Selecting one of the films with (11-20) faces by ionisation energy

Using CP2K 2026.2 with PBEsol, the ionisation energy is calculated for candidates from 12 films with (11-20) faces, one at a time, until one reaches 6.06 eV within 0.06 eV. Prior to these calculations, all structures had been relaxed using r2SCAN.

The band gap of each candidate is known from earlier calculations and is listed below.

| candidate | crystal structure | film | band gap (eV) |
|---|---|---|---|
| Ga2BSbAs2(11-20) | P3m1 | 9.7 Å | 0.554 |
| LaAlO3(11-20) | R-3c | 5.4 Å | 3.686 |
| Zn3SeS2(11-20) | P3m1 | 5.8 Å | 2.232 |
| LiNbO3(11-20) | R3c | 10.3 Å | 3.169 |
| AlAs(11-20) | wurtzite | 6.0 Å | 1.028 |
| MgZnTe2(11-20) | P3m1 | 6.6 Å | 2.286 |
| AlGaIn3P5(11-20) | R3m | 6.1 Å | 0.645 |
| MgZnO2(11-20) | R3m | 6.5 Å | 1.860 |
| ScGaN2(11-20) | P3m1 | 6.7 Å | 1.960 |
| Si5Sn(11-20) | P3m1 | 8.0 Å, H-capped | 1.158 |
| AlGa4Sb2As3(11-20) | R3m | 6.2 Å | 0.157 |
| SnPbTeSe(11-20) | R3m | 6.6 Å | 0.481 |

Earlier results for films with (11-20) faces show that those with a larger band gap mostly have a higher ionisation energy, and this guides the choice of candidates.

The search starts with AlGaIn3P5(11-20), which gives 5.43 eV.

This is too low, so a crystal with a larger band gap comes next: MgZnO2(11-20), whose band gap is 1.860 eV. It gives 5.58 eV.

The result lies below the target. The next choice, MgZnTe2(11-20), has a larger band gap of 2.286 eV and gives 5.61 eV.

Since the result is below the target, LiNbO3(11-20) is chosen next for its larger band gap of 3.169 eV. Its result is 7.11 eV.

The search ends without a match. Judging by the results so far and the rule used to guide the search, the sought crystal should have a band gap between 2.286 eV and 3.169 eV, yet none of the untried candidates falls within that range. The closest result was that of MgZnTe2(11-20), at 5.61 eV.